# Searching crystals of space group P6/mmm for a target elastic constant C13

The aim is an elastic constant C13 of 78 GPa, within 5 GPa, among 13 crystals of space group P6/mmm. Each candidate gets its own MACE-MPA-0 calculation in MACE 0.3.16.

Known formation energies of the candidates, taken from earlier calculations:

| candidate | formation energy (eV/atom) |
|---|---|
| NbRh6Ge6 | −0.3871 |
| MnCoSn2 | −0.0847 |
| GaCo3Ge2 | −0.2723 |
| Y3ScB8 | −0.6191 |
| HfCo3P2 | −0.7377 |
| ThCu2 | −0.2066 |
| MgB2 | −0.1447 |
| CdCo | 0.3170 |
| HfCo3C2 | −0.1650 |
| YGa2 | −0.6763 |
| LaAl3Pd2 | −0.8434 |
| YAg3Si2 | −0.0792 |
| BaGe5 | −0.1559 |

Earlier results for crystals of space group P6/mmm show that those with a higher formation energy mostly have a lower elastic constant C13. This guides the choice among the candidates. HfCo3P2 is calculated first and gives 145 GPa. The result lies above the target, so the search moves to a higher formation energy. GaCo3Ge2, at −0.2723 eV/atom, gives 84 GPa. The linear estimate from the last two results is a formation energy of about −0.2265 eV/atom. Of the crystals left, ThCu2, at −0.2066 eV/atom, is nearest, and it gives 79 GPa. That matches the target within tolerance, and the search ends with this crystal.